We ask at which strain along [001] under uniaxial stress the transverse strain of TiPd (Pmma) reaches 0.31 %, within 0.03 %, and answer this with calculations using r2SCAN in the unnamed code. Only the settings -1, -0.5, +0.5 and +1 % enter the calculations, so the answer must come from among them.

A first run at +1 % returns -0.30 %. The value so far is too low. Since a crystal that is stretched in one direction usually shrinks across it, the search moves to -0.5 %, which gives 0.16 %. Drawing a straight line through the two latest results puts the target near -0.99 %. At -1 %, the closest setting on offer, the result is 0.32 %. The value now falls within the tolerance, which ends the search after three runs.